### Finding the biaxial strain in the (0001) plane that gives Al2Cu (P-3m1) a target minimum optical phonon frequency

For Al2Cu (P-3m1), the minimum optical phonon frequency should come to 132.17 cm⁻¹, within 0.60 cm⁻¹. Calculations with EAM in LAMMPS determine the biaxial strain in the (0001) plane needed. Calculations are available only at the following settings: -2, -1, 0, +1 and +2 %.

Starting at 0 %, the run gives 138.81 cm⁻¹. This is too high, and one run does not show which way to go. A second run at +2 % gives 144.20 cm⁻¹. Drawing a straight line through the last two results puts the target near -2.5 %. At the nearest setting, -2 %, the result is 131.79 cm⁻¹. That falls within the tolerance, which ends the search. It took three runs in total.